This search asks which biaxial strain in the (001) plane gives Hf3Nb5N8 (Fmm2) a mean nearest-neighbour distance of 2.200 Å, to within 0.002 Å. Each step is a PBEsol calculation in VASP. We can compute the crystal only at -3, -1.5, 0, +1.5 and +3 %.

A first calculation at -3 % yields 2.161 Å.

So far the result is too low, and physics points the way: stretching a crystal usually moves its atoms apart. The search therefore tries 0 % and obtains 2.200 Å. That is within the tolerance, so the search stops here.